Which of these 9 crystals of four elements has an effective hole mass of 1.7 mₑ, within 0.1 mₑ? The effective hole mass is calculated for one candidate at a time with MGGAC in VASP. The crystal structures were relaxed beforehand with HSE06. Earlier calculations give the minimum direct gap for each candidate:

| candidate | structure | minimum direct gap (eV) |
|---|---|---|
| Mg5HgSe2S4 | P3m1 | 2.3 |
| Sc2AlInN4 | P4mm | 1.1 |
| LiAl2AgTe4 | I-4 | 3.0 |
| MgPb2SeS2 | I4/mmm | 1.7 |
| MgGe2SeS2 | I4/mmm | 0.9 |
| MgSn2SeS2 | I4/mmm | 1.1 |
| YSc2InN4 | P4mm | 1.0 |
| LiAl2AgS4 | I-4 | 4.0 |
| LiAl2AgSe4 | I-4 | 3.5 |

In earlier results for crystals of four elements, the effective hole mass was mostly larger where the minimum direct gap was larger. This helps decide which candidate to try.

Candidate one is MgPb2SeS2, which gives 0.5 mₑ. That is too low, so next is a crystal with a larger minimum direct gap. This is LiAl2AgS4, at 4.0 eV, and it gives 1.7 mₑ. LiAl2AgS4 meets the target with 1.7 mₑ, after two runs.